We run VASP with r2SCAN on Cu2ZnSnSe4 (I-42m) and change the strain along [100] under uniaxial stress until the uniaxial stress lands on 0.4 GPa, within 0.1 GPa. We can only run calculations at -1.6, -0.8, +0.8 and +1.6 %, so those are the settings we have to work with.

We begin with −1.6 %, which gives −0.7 GPa. Right now we are too low. Here the physics helps: more stretching needs more tensile stress. That points us to −0.8 %, which gives −0.3 GPa. If we draw a straight line through the last two points, it reaches the target near +0.60 %. We run the closest available setting, +0.8 %, and get 0.4 GPa. That is within the tolerance, so we stop here after three runs.